Finding the biaxial strain in the (0001) plane that gives GeBi2Te4 (R-3m) a chosen density

Calculations with LDA, run in CP2K, can tell us at which biaxial strain in the (0001) plane the density of GeBi2Te4 (R-3m) comes to 7.74 g/cm³, within a tolerance of 0.01 g/cm³. Only the following settings can be computed: -1, 0, +1 and +2 %.

A first calculation at +2 % yields 7.53 g/cm³.
With the current result too low, physics offers a clear hint: stretching a crystal usually lowers its density. Following that hint, the search moves to 0 %, which gives 7.67 g/cm³.
A straight line through the last two runs reaches the target at about -1.0 %. The nearest available setting is -1 %, which gives 7.74 g/cm³.
The search ends at -1 %, where the result of 7.74 g/cm³ meets the target, after three runs.